Calculations with SCC-DFTB in DFTB+ are used to determine the biaxial strain in the (001) plane at which the mean nearest-neighbour distance of Si (Ia-3) equals 2.353 Å, within a tolerance of 0.001 Å. Calculations can be carried out only at the following settings: -1.5, 0, +1.5 and +3 %.

The run at 0 % serves as a starting point and gives 2.339 Å. Because the current value is too low and stretching a crystal usually moves its atoms apart, the setting is moved accordingly. The run at +1.5 % gives 2.346 Å. From the last two runs, a linear estimate gives about +3.0 %. The next run is made at +3 %, the setting closest to it, with the result 2.353 Å. Since this is within the tolerance, the search is complete.